The aim is a volume per atom of 10.386 Å³ for SiC (zinc blende), with a tolerance of 0.008 Å³. The required strain along [110] under uniaxial stress is located by a series of PBEsol calculations in Quantum ESPRESSO. The settings considered here are restricted to -0.75, 0, +0.75 and +1.5 %.

At 0 %, a value of 10.332 Å³ is obtained. It is known that stretching a crystal usually gives it more volume. With the current value too low, the calculation was therefore repeated at +0.75 %, which yielded 10.385 Å³. The target is thus reached within the tolerance, and the search was completed after two runs.